Locating a crystal with a set band gap among crystals that contain carbon

The band gap of 9 crystals that contain carbon is calculated one candidate at a time, with rSCAN in GPAW, until one reaches 2.91 eV within 0.10 eV. The mean nearest-neighbour distance of each candidate, known from earlier calculations, is listed below.

```
candidate,structure,mean nearest-neighbour distance (Å)
V2GeC,P6_3/mmc,2.177
SrLi4TeC,R3m,2.437
Ga2CS,P3m1,2.082
HfC,zinc blende,2.177
NbC,rock salt,2.234
GeC,zinc blende,1.979
GeC,wurtzite,1.975
SiC7,P-43m,1.627
HfC,rock salt,2.320
```

For crystals that contain carbon, earlier results link a larger mean nearest-neighbour distance to a smaller band gap in most cases. The choice follows this rule.

For GeC (zinc blende), the first candidate, the band gap is 1.94 eV.

The value lies below the target, so SiC7 is chosen for its smaller mean nearest-neighbour distance, 1.627 Å. It yields 2.95 eV.

That is close enough to the target, and this crystal is the one looked for.